Among 11 crystals that contain oxygen, we seek one whose band gap is 1.870 eV, to within 0.200 eV. Runs in VASP 6.6.1 with LAK give the band gap candidate by candidate. The crystal structures come from an earlier relaxation with r2SCAN+D3(BJ).

The mean atomic mass of every candidate is already known:

```
candidate   structure  mean atomic mass (u)
H2O            C222_1                  6.00
H2O            Cmc2_1                  6.00
Ge3Bi2O9       P6_3/m                 55.70
Sr2CuBr2O2     I4/mmm                 61.51
ZnSn3O4          Pmm2                 60.69
BaHg2SnO5        P3m1                 81.91
SrHg2SnO5        P3m1                 76.39
MgSn5O6          P4mm                 59.49
SnO            Pmn2_1                 67.35
H2O          I4_1/amd                  6.00
BiIO           P4/nmm                117.29
```

Earlier results for crystals that contain oxygen show a trend: as the mean atomic mass grows, the band gap mostly falls. This trend steers the choice of the next candidate. The first candidate is Ge3Bi2O9, with a band gap of 3.760 eV. The result exceeds the target. We move to a higher mean atomic mass and pick BaHg2SnO5 (81.91 u), which gives 0.000 eV. By a straight line through the last two results, the target lies near a mean atomic mass of 68.87 u. Closest among those left is SnO with 67.35 u, and it gives 1.779 eV. This is the crystal sought. The search takes three runs in all.